Which biaxial strain in the (11-20) plane gives GaAlN2 (P3m1) a minimum direct gap of 3.799 eV, within 0.030 eV? We answer this with HSE06@PBE calculations in GPAW 26.7.0. All structures here are relaxed beforehand with PBEsol. The answer has to come from a fixed set of settings, because runs are possible only at -1, 0, +1 and +2 %.

We begin at +1 %, which gives 4.012 eV. That is too high, and one run does not show which way to go, so we try 0 %. It gives 4.219 eV. If we draw a straight line through the last two results, it hits the target near +2.0 %. At +2 %, the nearest setting, we obtain 3.799 eV. This is within the tolerance, so the search stops here.

Here are all the runs from this section, in the order we carried them out.

```
strain (%)  minimum direct gap (eV)
1                             4.012
0                             4.219
2                             3.799
```